### Setting the density of Pd2Ge (P-62m) through the share of Pd replaced by Ni

The task is to find the share of Pd replaced by Ni at which Pd2Ge (P-62m) has a density of 8.77 g/cm³, within 0.07 g/cm³. I use MACE-MPA-0 calculations in MACE for it. I can run the calculations at 0, 33.3, 50, 83.3 and 100 % and at no other settings.

I start at 83.3 % and get 9.07 g/cm³. The value lies above the target. To find the direction, I add a run at 33.3 %, which gives 9.71 g/cm³. Wrong direction, so 100 %, on the other side, is next. It gives 8.82 g/cm³. The run at 100 % gives 8.82 g/cm³, close enough to 8.77 g/cm³. I need three runs to get there.

The table below lists all the runs I describe above, in the order I ran them.

<table>
<tr><th>share replaced (%)</th><th>density (g/cm³)</th></tr>
<tr><td>83.3</td><td>9.07</td></tr>
<tr><td>33.3</td><td>9.71</td></tr>
<tr><td>100</td><td>8.82</td></tr>
</table>